# Screening crystals that contain germanium for a target Young's modulus

This study searches among 10 crystals that contain germanium for one with a Young's modulus of 176 GPa, to within 10 GPa, calculating candidates one by one with SevenNet-l3i5+D3(BJ) in SevenNet 0.13.0.

For each candidate, the volume per atom has been computed before. The following table lists these values.

| candidate | structure | volume per atom (Å³) |
|---|---|---|
| GeC3O8 | C2 | 9.15 |
| Zn4SiGeO8 | I-4 | 11.95 |
| CeCuGeH | P-3m1 | 15.37 |
| MgCdGe2O6 | R3 | 10.70 |
| Mg2TiGeO6 | Cc | 12.20 |
| SiGe2P3 | Cm | 19.93 |
| GePbO4 | Cmmm | 11.95 |
| Li2AlGaGe2 | R3m | 17.51 |
| SiGeO4 | Cmmm | 8.64 |
| Si2GeSnO8 | Cmm2 | 9.32 |

Among crystals that contain germanium, a larger volume per atom has mostly gone together with a lower Young's modulus in earlier results, and the search uses this as a guide.

The first candidate is SiGeO4, and its Young's modulus comes out as 392 GPa.

The result lies above the target, so the next choice is CeCuGeH, with a larger volume per atom of 15.37 Å³. This gives 114 GPa.

As the result falls short of the target, we turn to a crystal with a smaller volume per atom, namely Mg2TiGeO6 (12.20 Å³), which yields 111 GPa.

The result for Mg2TiGeO6 moved away from the target, contrary to the rule of thumb, so the volume per atom is evidently not all that counts. The search continues. To raise the value toward the target, we move to a smaller volume per atom with MgCdGe2O6, whose volume per atom is 10.70 Å³. Its result is 183 GPa.

The result falls within the tolerance, so this crystal is the one sought, found after four runs.